### The pressure at which CoCuAu2 (C2/m) attains a given volume per atom

At what pressure does the volume per atom of CoCuAu2 (C2/m) come to 13.68 Å³, within 0.04 Å³? This is settled by calculations with PBEsol in GPAW. Calculations are available only at 0, 3, 6 and 12 GPa.

At 0 GPa, the first run yields 14.51 Å³. The result is too high, and because pressure lowers the volume per atom, the search moves to 3 GPa, where the value is 14.28 Å³.

By a linear estimate from the last two runs, the target lies at about 10.8 GPa. The nearest setting, 12 GPa, yields 13.69 Å³. This lies within the tolerance, and the search ends after three runs.